The goal is to find, among 14 crystals that contain boron, a crystal whose volume per atom is 8.95 Å³ to within 0.30 Å³. The volume per atom was computed with PBE in VASP, candidate by candidate. For each candidate, the mean atomic mass is already available:

\begin{tabular}{lrr}
\hline
candidate & structure & mean atomic mass (u) \\
\hline
Sm3Fe4Ru4B6 & Fmmm & 67.3 \\
V11ReB8 & P2/m & 41.7 \\
Al4GaBN6 & P3m1 & 22.7 \\
Al2B3N5 & Cm & 15.6 \\
LaYCo8B2 & P6/mmm & 60.1 \\
MnFeB8 & C2/m & 19.7 \\
FeCoW4B4 & C2/m & 89.3 \\
Tb5Mn15B4 & P4/mmm & 69.2 \\
AlInB2As4 & R3m & 57.9 \\
AlB4As5 & Imm2 & 44.5 \\
Ga2B2PN3 & Cm & 29.3 \\
CdOs4PbB4 & Cmmm & 112.4 \\
HfNiB4 & Pbam & 46.7 \\
B4AsPN2 & P3m1 & 22.1 \\
\hline
\end{tabular}

For crystals that contain boron, earlier results suggest that those with a higher mean atomic mass mostly have a larger volume per atom too. That helps narrow down which candidate to try.

1. The first candidate is LaYCo8B2, and its volume per atom comes out at 12.66 Å³.
2. That's too high, so next is a crystal with a lower mean atomic mass: Ga2B2PN3, at 29.3 u. It gives 10.38 Å³.
3. Too high. Moving to a lower mean atomic mass, the next candidate is Al2B3N5 (15.6 u), which gives 8.93 Å³.

This crystal fits 8.95 Å³, which means the search is over after three runs.